**Target surface energy in films that contain tungsten**

The target is a surface energy of 3.077 J/m², within 0.090 J/m². The candidates are 12 films that contain tungsten. They are calculated one after the other with r2SCAN in VASP 6.6.1. We start from earlier calculations of the mean nearest-neighbour distance. The table gives it for every candidate.

| candidate | crystal structure | film | mean nearest-neighbour distance (Å) |
|---|---|---|---|
| WMo5(100) | C2/m | 3.8 Å | 2.450 |
| TaWN2(100) | Imm2 | 5.8 Å | 2.098 |
| TaW(100) | Cmmm | 9.6 Å | 2.703 |
| Sr2MgWO6(100) | I4/m | 8.2 Å | 1.987 |
| ZnWO4(001) | P2/c | 12.3 Å | 1.856 |
| W2Si3Ge(010) | Amm2 | 4.6 Å | 2.536 |
| Ta2W2Mo(010) | Cm | 4.5 Å | 2.601 |
| NbW4(110) | I4/mmm | 6.7 Å | 2.690 |
| W3Mo4(110) | C2/m | 4.3 Å | 2.479 |
| HfWC(11-20) | P3m1 | 7.7 Å | 2.108 |
| BaWO4(001) | I4_1/a | 6.3 Å | 1.944 |
| Ta2W2Mo3(110) | C2/m | 13.1 Å | 2.677 |

Earlier results for films that contain tungsten show that a larger mean nearest-neighbour distance mostly goes with a higher surface energy. This guides the choice among these candidates.

The search begins with TaW(100). The result is 3.709 J/m². The result is above the target, so we pick a crystal with a smaller mean nearest-neighbour distance. This is W3Mo4(110), with 2.479 Å. It yields 3.253 J/m². By a linear estimate, the target corresponds to a mean nearest-neighbour distance of about 2.393 Å. Among those left, WMo5(100) (2.450 Å) is closest. The calculation gives 3.135 J/m². Its result lies within the tolerance of the target value, 3.077 J/m². This crystal is the one sought.